For Ga3P2N (Cmc2_1), we look for the share of P replaced by As that brings the formation energy to -0.423 eV/atom, allowing a tolerance of 0.004 eV/atom. Each run is an LDA calculation in SIESTA. Only the following settings can be computed: 0, 25, 50, 75 and 100 %.

A first run at 0 % gives a value of -0.491 eV/atom. Since the first run sat at an extreme setting and gave too low a value, only one direction is left to search. The next run used 50 %. It gave -0.453 eV/atom. A linear estimate from the last two runs points to about 89 %. The nearest setting we can use is 100 %, and it gives -0.420 eV/atom. This value is close enough to the target, so the search is finished.